**Locating the biaxial strain in the (001) plane at which Hf3TiTe8 (P2/m) reaches a target strain normal to the plane**

Target: a strain normal to the plane of −0.7 % for Hf3TiTe8 (P2/m), within 0.1 %. Variable: biaxial strain in the (001) plane. Method: PBE+D3(BJ) in VASP 6.6.1. The available settings are limited to -1.5, -0.75, +0.75 and +1.5 %.

The first run, at −1.5 %, gives 0.8 %. Current result: too high. Because a crystal that is stretched in a plane usually gets thinner across it, the search moves to +0.75 %. Result: −0.4 %. A straight line through the last two runs reaches the target at about +1.31 %. The nearest available setting, +1.5 %, gives −0.7 %. This meets the target of −0.7 % within tolerance, so no further runs are needed.

Complete run log, in sequence:

| strain (%) | normal strain (%) |
|---|---|
| −1.5 | 0.8 |
| 0.75 | −0.4 |
| 1.5 | −0.7 |